### Fermi velocity among crystals that contain tantalum

The task is to find, among 15 crystals that contain tantalum, one with a Fermi velocity of 2.318 ×10⁵ m/s, within 0.200 ×10⁵ m/s. Candidates are calculated one by one with optB88-vdW in SIESTA.

For guidance, here is the known mean atomic mass of each candidate:

| candidate | mean atomic mass (u) |
|---|---|
| TaSi2 (I4/mmm) | 79.04 |
| TaC (WC type) | 96.48 |
| TaP (WC type) | 105.96 |
| TaAl2Ni (I4/mmm) | 73.40 |
| TaC (rock salt) | 96.48 |
| TiTaN2 (Imm2) | 64.21 |
| TaWN2 (P-6m2) | 98.20 |
| TaNbC2 (P-6m2) | 74.47 |
| TaCo3 (Cu3Au type) | 89.44 |
| TaCrN2 (Imm2) | 65.24 |
| TaC (R3m) | 96.48 |
| TaNbMo2 (P2/m) | 116.44 |
| TiTaMo2 (P2/m) | 105.18 |
| TaGa (P4/mmm) | 125.34 |
| TaMoN2 (Imm2) | 76.23 |

For crystals that contain tantalum, mean atomic mass and Fermi velocity mostly rise together in earlier results. A higher mean atomic mass thus points to a higher Fermi velocity. This rule is limited to crystals that contain tantalum.

For the first candidate, TaCo3, the Fermi velocity is 2.519 ×10⁵ m/s. Above target. We move to a lower mean atomic mass and calculate TaSi2, at 79.04 u. This gives 7.490 ×10⁵ m/s. With TaSi2, the value went the wrong way. The mean atomic mass alone does not decide the outcome. We go on. Since the result is too high, the next choice is TiTaN2, with a lower mean atomic mass of 64.21 u. The calculation gives 2.426 ×10⁵ m/s. The result matches the target within the tolerance. The search ends with this crystal after three runs.